Bi3SbTe6 (single layer): biaxial strain in its plane required for a specified film height

Calculations with PBEsol in VASP are used to find the biaxial strain in its plane at which Bi3SbTe6 (single layer) has a film height of 7.45 Å, within 0.01 Å. The workflow accepts 0, +0.5, +1 and +2 % as settings and no others.

The initial run is made at +2 % and gives 7.33 Å.

With the first run at an end of the range and its value too low, only one direction is left to explore. The workflow continues with +0.5 %: 7.45 Å. The result matches the target 7.45 Å within the tolerance, so no further runs are needed.